Out of 12 single layers, which one has an electron affinity of 3.636 eV, to within 0.090 eV? I calculated the candidates one by one with PW91 in PySCF 2.15.1. All structures used here come from an earlier relaxation with PBEsol. The table below lists the band gap of each candidate, as known from earlier calculations.

| candidate | band gap (eV) |
|---|---|
| BiSbTe2S | 0.85 |
| HgBiSe2S | 0.71 |
| Bi3SbTe6 | 0.88 |
| HgPSe2S | 1.48 |
| WMoTe4 | 1.19 |
| CrSnTe3 | 0.24 |
| CuBrCl | 0.82 |
| WMoTe2Se2 | 1.34 |
| WMoSe4 | 1.58 |
| SbAsTe2S | 0.58 |
| CuCl2 | 1.14 |
| SrIBr | 4.68 |

Earlier results show that, for single layers, those with a larger band gap mostly have a smaller electron affinity. The choice of candidates follows this.

1. For the first calculation I took WMoTe2Se2. The result is 3.536 eV.
2. Too low, so the next choice is WMoTe4, whose band gap is smaller at 1.19 eV. The result is 3.612 eV.

With this result the crystal counts as a match for 3.636 eV, and no further candidates need to be checked.